## Search over biaxial strain in the (001) plane for the volume per atom of Cs2SnI6 (Fm-3m)

The question is which biaxial strain in the (001) plane brings the volume per atom of Cs2SnI6 (Fm-3m) to 44.24 Å³, within 0.06 Å³. It is answered with PET-MAD-S 1.6 in UPET 0.3.1. The data set covers -1.5, -0.75, 0, +0.75 and +1.5 % and no other settings.

Run 1 is at 0 %. The result is 44.92 Å³.

The current value is too high. The next setting is -1.5 %, because stretching a crystal usually gives it more volume. The result is 44.24 Å³.

This matches the target of 44.24 Å³ within the tolerance. The search stops after two runs.